Target: a band gap of 3.30 eV for AlGa5N6 (P31m), within 0.02 eV. Parameter: biaxial strain in the (0001) plane. Method: HSE06@PBE in GPAW. The calculations were performed on structures previously relaxed with PBE. Runs are limited to -0.75, 0, +0.75 and +1.5 %.

Run 1 at +1.5 % gives 3.12 eV. Because the first run was made at an end setting and gave a value below the target, the search can continue on one side only. The next run uses 0 % and gives 3.34 eV. Since the results at 0 % and +1.5 % bracket the target, +0.75 % is tried next and yields 3.24 eV. Settings 0 % and +0.75 % are adjacent among those available, and the target of 3.30 eV lies between their results. Neither result is within the tolerance. The closest is that of 0 %, at 3.34 eV. Linear interpolation between the two results reaches 3.30 eV at about +0.30 %.